Locating the biaxial strain in its plane that yields a desired effective electron mass for W3MoTeS7 (single layer)

For W3MoTeS7 (single layer), we vary the biaxial strain in its plane until the effective electron mass matches 0.344 mₑ to within 0.006 mₑ, calculated with r2SCAN in GPAW 26.7.0. Only the settings -1.2, 0, +1.2 and +2.4 % are admissible for the calculations.

At 0 %, the initial calculation yields 0.378 mₑ. This is too high, and one run does not show which direction lowers it. A second run at -1.2 % gives 0.447 mₑ. Since the value moved away from the target, the search turns to +1.2 %, which returns 0.347 mₑ. This lies within the tolerance, and the search ends after three runs.